## Finding the biaxial strain in the (0001) plane that gives ScAlN2 (P-3m1) the minimum direct gap we want

We want to find the biaxial strain in the (0001) plane at which ScAlN2 (P-3m1) has a minimum direct gap of 1.709 eV, give or take 0.010 eV. To get there, we run rSCAN in Quantum ESPRESSO. For the structures, we started from ones relaxed with PBEsol. Keep in mind that the choices are -0.75, 0, +0.75 and +1.5 %. We can't do a run at any other setting.

First try: +0.75 %, which gives 1.845 eV. That's too high, and from one run we can't tell which way to go, so we try -0.75 %. It gives 1.703 eV. This is close enough to 1.709 eV, within the tolerance, so the search is done after two runs. Interpolated between the runs, the setting for exactly 1.709 eV would be around -0.687 %.